**Search over share of Sn replaced by Hf for a chosen band gap of SnO2 (rutile)**

This entry records a search over share of Sn replaced by Hf for SnO2 (rutile). The target is a band gap of 4.5 eV, within 0.1 eV, and each run is an r2SCAN+rVV10 calculation in VASP. The crystal structures were relaxed beforehand with PBEsol, not with the method used here. The available runs cover 0, 25, 50, 75 and 100 % and nothing in between.

The first run, at 50 %, gives 2.9 eV. That is too low, and one run does not tell me which way to go, so I try 0 % next. It gives 1.6 eV. The last step went the wrong way, so I try 75 %, on the other side. It gives 3.3 eV. Since the last step fell short, I continue to 100 % and get 4.5 eV. That is within the tolerance, so I ended the search here after four runs.